The aim is to find the biaxial strain in the (10-10) plane at which the band gap of GaN (wurtzite) reaches 2.13 eV, within 0.02 eV. This is determined with r2SCAN calculations in VASP. Runs are available at -2, -1, 0, +1 and +2 % and at no intermediate or further settings.

The run at 0 % is the first and gives 2.30 eV. Because the value is too high and one point does not give the direction, the next run is at −1 %. The result is 2.37 eV.

Drawing a straight line through the last two points puts the target near +2.4 %. The run at +2 %, the nearest available setting, gives 1.96 eV. From the last two runs, a linear estimate gives roughly +0.8 %. The next run is therefore at +1 %, the nearest possible setting, and gives 2.13 eV. The result is within the tolerance, which ends the search. In total, four runs were needed.